# Searching among crystals of space group Cm for a prescribed minimum direct gap

Among 10 crystals of space group Cm, we seek one whose minimum direct gap is 4.5 eV within 0.1 eV, calculating candidates one by one with G0W0@PBE in ABINIT. All structures had been relaxed beforehand at the PBEsol level. The following table lists the known mean atomic mass of all candidates.

```
candidate	mean atomic mass (u)
ZrWMoO8	45.36
TlGeI2Br	122.14
Al3SbAsP	51.43
Ga3SbAsP	72.80
Al2InAs2P	58.27
CsSrCl3	65.38
RbGeI2Br	98.36
CsGeI2Br	107.85
AlIn2AsP2	65.58
SiGe	50.36
```

The choice is guided by earlier results for crystals of space group Cm, in which the minimum direct gap is mostly smaller where the mean atomic mass is higher.

Starting with Al3SbAsP, one obtains a minimum direct gap of 1.5 eV. As the result falls short of the target, the next candidate should have a lower mean atomic mass. ZrWMoO8, with 45.36 u, yields 4.5 eV. This is the crystal that was looked for, and no further candidates need be examined.